Our goal was a volume per atom of 18.251 Å³, within 0.008 Å³, for ErPt5 (P6/mmm). The question was which strain along [11-20] under uniaxial stress gave this, and we found out by calculation with MACE-MPA-0 in MACE. We could only run calculations at -2.4, -1.6, -0.8 and 0 %, so we limited the search to these settings.

Our first run was at 0 %. It gave 18.306 Å³. At this point the value was too high. We knew that stretching a crystal usually gives it more volume, so we chose −0.8 % as the next setting, on the side that this pointed to. It gave 18.255 Å³. This was within the tolerance, so the search stopped here.